Search among crystals of four elements by minimum direct gap

Using the unnamed code and r2SCAN+rVV10, the minimum direct gap of 13 crystals of four elements is calculated one candidate at a time until a value of 2.85 eV within 0.10 eV is found.

Values of formation energy from earlier calculations are available for all candidates. They are given below.

\begin{tabular}{lrr}
\hline
candidate & structure & formation energy (eV/atom) \\
\hline
Sr2TaBiO6 & Pmm2 & -2.6573 \\
ZrTiSnSe6 & Cm & -1.0660 \\
YCuCl2F2 & P4mm & -2.5996 \\
ZrHf2Pb3O9 & Pmm2 & -2.7876 \\
AgCNO & Cm & -0.2748 \\
In8TeSe6S & P3m1 & -0.6272 \\
Sr2HfSnO6 & Fm-3m & -3.1236 \\
YPbAsI2 & P-6m2 & -0.7326 \\
HfTiSn2O6 & Pmm2 & -2.6062 \\
Ba2TiPbO6 & P4mm & -2.7354 \\
TiTl4SnF12 & P-3m1 & -2.7578 \\
ZrSn2Pb3O9 & Pmm2 & -2.0146 \\
TaInPb2O6 & P4/mmm & -2.0573 \\
\hline
\end{tabular}

Earlier results for crystals of four elements show that those with a higher formation energy mostly have a smaller minimum direct gap. For crystals of four elements, this is used to guide the choice.

For Sr2HfSnO6, the first candidate, a minimum direct gap of 4.91 eV is obtained. A higher formation energy is sought because the last value is too high. The candidate ZrSn2Pb3O9 (-2.0146 eV/atom) is taken and gives 2.83 eV. The crystal sought is thereby found, and no further candidates are examined.